### Screening films with (001) faces that contain silicon by ionisation energy

The task is to find, among 8 films with (001) faces that contain silicon, one with an ionisation energy of 5.65 eV, to within 0.10 eV. Each candidate needs its own LDA calculation in VASP 6.6.1. The structures come from an earlier relaxation with PBEsol, not with the method used here.

Previous calculations supply the band gap of all candidates, listed below.

<table>
<tr><th>candidate</th><th>crystal structure</th><th>film</th><th>band gap (eV)</th></tr>
<tr><td>CaMgSi(001)</td><td>Pnma</td><td>8.2 Å</td><td>0.182</td></tr>
<tr><td>Si3Ge2(001)</td><td>C2/m</td><td>5.3 Å, H-capped</td><td>2.096</td></tr>
<tr><td>ZrSiO4(001)</td><td>I4_1/a</td><td>10.5 Å</td><td>4.101</td></tr>
<tr><td>SiGe(001)</td><td>Pmma</td><td>11.1 Å, H-capped</td><td>1.001</td></tr>
<tr><td>Si(001)</td><td>diamond</td><td>4.1 Å, H-capped</td><td>2.052</td></tr>
<tr><td>SiO2(001)</td><td>P4_12_12</td><td>8.8 Å</td><td>3.526</td></tr>
<tr><td>Si3GeO8(001)</td><td>Immm</td><td>9.1 Å</td><td>2.139</td></tr>
<tr><td>SiGeO4(001)</td><td>P-42_1m</td><td>11.2 Å</td><td>0.888</td></tr>
</table>

We pick candidates with a simple rule that holds for films with (001) faces that contain silicon: a larger band gap usually comes with a higher ionisation energy. The search begins with SiO2(001). The calculation yields an ionisation energy of 8.34 eV. Too high, so you choose Si(001), whose band gap is smaller at 2.052 eV. The calculation gives 5.70 eV. That matches the target of 5.65 eV, and the search ends after two runs.